Search over biaxial strain in the (10-10) plane for HfW2MoN4 (P-3m1), target volume per atom 10.393 Å³ within 0.030 Å³, using PBE in VASP. The settings are limited to -1.5, 0, +1.5 and +3 %.

At +1.5 % the result is 10.778 Å³.
The value is too high. Since stretching a crystal usually gives it more volume, the next setting is 0 %, which gives 10.571 Å³.
A straight line through the last two runs reaches the target near -1.3 %. The nearest available setting is -1.5 %, which gives 10.378 Å³.
This is within tolerance, and the search ends after three runs.